### Films that contain magnesium with a prescribed electron affinity

Among 11 films that contain magnesium, the one sought has an electron affinity of 3.671 eV, allowing 0.100 eV. Its electron affinity is obtained candidate by candidate with PBEsol in CP2K. The crystal structures had been relaxed with r2SCAN before these calculations. Below, the band gap of each candidate is given as found in earlier calculations.

```
candidate         crystal structure    film  band gap (eV)
MgZnTe2(11-20)                 P3m1   8.8 Å            2.2
MgHf2O5(001)                   Cmcm   5.2 Å            3.3
MgZn4S5(11-20)                  R3m   7.8 Å            2.6
MgZn2O3(010)                   Imm2  19.4 Å            1.4
Li2MgZrO4(100)                I-4m2   6.3 Å            2.9
MgTaNbO6(100)               P-42_1m   7.1 Å            2.8
MgBi2O6(100)               P4_2/mnm   4.9 Å            0.7
MgHfIn2O6(11-20)              P-3m1   5.2 Å            1.7
Sr2MgWO6(100)                  I4/m   8.2 Å            1.9
BaMgC2O6(11-20)                R-3m   5.0 Å            3.9
Mg3SnPb2Se6(010)               C2/m  12.4 Å            0.7
```

For films that contain magnesium, earlier results show that the electron affinity is mostly smaller where the band gap is larger. This rule guides which candidate comes next.

1. MgZn2O3(010) comes first. Its electron affinity is 4.849 eV.
2. Too high a value calls for a larger band gap. The candidate MgZnTe2(11-20), with 2.2 eV, is calculated next and gives 3.378 eV.
3. Linear estimate: a band gap near 2.0 eV. The closest remaining candidate is Sr2MgWO6(100), at 1.9 eV, with a result of 3.618 eV.

Here the crystal that was looked for is found, and no further candidates are needed.